Goal: a shortest interatomic distance of 2.218 Å for CuInS2 (chalcopyrite), within 0.008 Å, by adjusting the pressure. All runs use PBE in the unnamed code. Only the following settings can be used for a run: -2, -1, 0, 0.9, 2.1, 4.5, 9, 15, 22.5 and 30 GPa.

I start at 30 GPa, which gives 2.122 Å. So far the result has been too low. Pressure usually brings the atoms closer together, which is why I chose 22.5 GPa for the next run. The result was 2.154 Å. The straight line through the last two results crosses the target at about 7.50 GPa. At the nearest setting, 9 GPa, I get 2.236 Å. Since the target falls between the values at 9 GPa and 22.5 GPa, I try 15 GPa next and get 2.195 Å. No setting meets the target. Settings 9 GPa and 15 GPa are neighbours, and 2.218 Å falls between their results, yet both miss by more than the tolerance. I report 9 GPa as the closest, at 2.236 Å, and note that linear interpolation puts the target near 11.63 GPa.